Calculations with PET-MAD-S 1.6 in UPET 0.3.1 are run on 12 crystals of three elements, one after the other, until one has a mean nearest-neighbour distance of 2.76 Å within 0.04 Å. The table below gives the known mean atomic mass for each candidate.

\begin{tabular}{lrr}
\hline
candidate & structure & mean atomic mass (u) \\
\hline
Cd4SeS3 & Pm & 78.10 \\
NaAlSi & P4/nmm & 26.02 \\
VMoN2 & P3m1 & 43.73 \\
Ga5InN6 & P2/m & 45.62 \\
Cu2IBr & P-4m2 & 83.47 \\
CsLaS2 & R-3m & 83.98 \\
Na2SO4 & Cmcm & 20.29 \\
Ga4Sb3As & P-4m2 & 89.89 \\
Li2La2Ge3 & Cmcm & 72.80 \\
Zr2In3Au3 & P-4m2 & 139.73 \\
Sc2AlN3 & P-3m1 & 26.49 \\
Nb2CN & P3m1 & 52.96 \\
\hline
\end{tabular}

In earlier results for crystals of three elements, mean atomic mass and mean nearest-neighbour distance mostly rise together. We pick candidates with this in mind.

Zr2In3Au3 is calculated first. The mean nearest-neighbour distance is 3.00 Å. To bring the value down, a crystal with a lower mean atomic mass is chosen. This is CsLaS2 (83.98 u), which gives 3.07 Å. Contrary to the rule of thumb, the result for CsLaS2 moved away from the target. The mean atomic mass is not the only factor here. We go on. To bring the value down, a crystal with a lower mean atomic mass is chosen. This is Nb2CN (52.96 u), which gives 2.05 Å. A linear estimate from the last two results gives a mean atomic mass of about 74.55 u. The closest remaining candidate is Li2La2Ge3 (72.80 u), which gives 2.75 Å. This crystal is the one that was looked for.